**The Debye temperature of crystals that contain tantalum: locating a target value**

Calculations with PET-MAD-S 1.6 in UPET 0.3.1 are used to search 13 crystals that contain tantalum for one with a Debye temperature of 506.6 K, within 9.0 K. Only one candidate is calculated at a time.

The mean nearest-neighbour distance of each candidate is known from earlier calculations and is listed in the table below.

\begin{tabular}{lrr}
\hline
candidate & structure & mean nearest-neighbour distance (Å) \\
\hline
TaC & NiAs type & 2.2753 \\
Ta2AlC & R-3m & 2.3465 \\
SrTaNO2 & I4/mcm & 2.1455 \\
ZrTaV4 & Pmma & 2.6552 \\
TaSbO5 & Pm & 1.9204 \\
Ta2NbWO6 & Cm & 2.0738 \\
Zr3TaSi3Ge & Pm & 2.5757 \\
TaIrGe & half-Heusler & 2.5960 \\
TiTaSi2 & Pmmm & 2.5803 \\
TaNbAs2 & Pc & 2.6170 \\
ZrTaSi2 & Cmmm & 2.6175 \\
LiTaO3 & R3c & 1.9332 \\
TiTaS2 & Imm2 & 2.4873 \\
\hline
\end{tabular}

Earlier results for crystals that contain tantalum show a tendency for a larger mean nearest-neighbour distance to go with a lower Debye temperature, and this tendency guides the search. TaIrGe is calculated first. The result is 305.2 K. As the result is too low, LiTaO3 is taken next, its mean nearest-neighbour distance of 1.9332 Å being smaller. The calculation gives 519.1 K. As the result is too high, Ta2NbWO6 is taken next, its mean nearest-neighbour distance of 2.0738 Å being larger. The calculation gives 467.2 K. On the basis of the results obtained and the rule used to guide the search, the required crystal is expected to have a mean nearest-neighbour distance between 1.9332 Å and 2.0738 Å. None of the candidates not yet calculated falls within this interval. The closest value found is that of LiTaO3, 519.1 K, and the search is therefore ended after three runs.